# Data on In2Cu3Ag (Amm2): volume per atom versus biaxial strain in the (001) plane

This section follows a search for the biaxial strain in the (001) plane that brings the volume per atom of In2Cu3Ag (Amm2) to 15.77 Å³, with a tolerance of 0.02 Å³, based on PBEsol runs in VASP 6.6.1. Runs are available at -1.2, 0, +1.2 and +2.4 % and at no other settings, which means the setting in question can only be one of these.

Starting at 0 %, the calculation gives 15.57 Å³. It is known that stretching a crystal usually gives it more volume. With the current value too low, this pointed the search toward +2.4 %, and the run there gave 15.89 Å³. A linear estimate from the last two results places the target near +1.5 %. The closest setting available is +1.2 %, where the value is 15.76 Å³. Since the value is within the tolerance, the search ends at this run, having used three runs in total.